This section determines the strain along [010] under uniaxial stress at which the uniaxial stress of Si4Ge3C (Amm2) equals 0.62 GPa to within 0.20 GPa, using PBEsol calculations in GPAW. Calculations can be carried out only at -1, -0.5, +0.5 and +1 %.

A first calculation at +1 % gives 1.48 GPa. The current value is too high. It is known that more stretching needs more tensile stress. The search therefore moves to +0.5 %, which yields 0.73 GPa. The result is within the tolerance, so the search is complete after two runs.